We searched for the pressure that brought the shear modulus of NbAs (I4_1md) to 98.0 GPa, within 0.5 GPa, using PBEsol calculations in VASP. The available settings were 0, 2.5, 5 and 10 GPa, and no runs were made at other values.

The first run, at 0 GPa, gave 95.5 GPa. The first result, obtained at the end of the available range, was too low. Only one direction was left to search, and 5 GPa was tried next. It gave 100.7 GPa. Drawing a straight line through the last two results gave about 2.4 GPa for the target. The run at 2.5 GPa, the nearest possible setting, gave 98.1 GPa. This was close enough to the target, and we stopped the search at that point.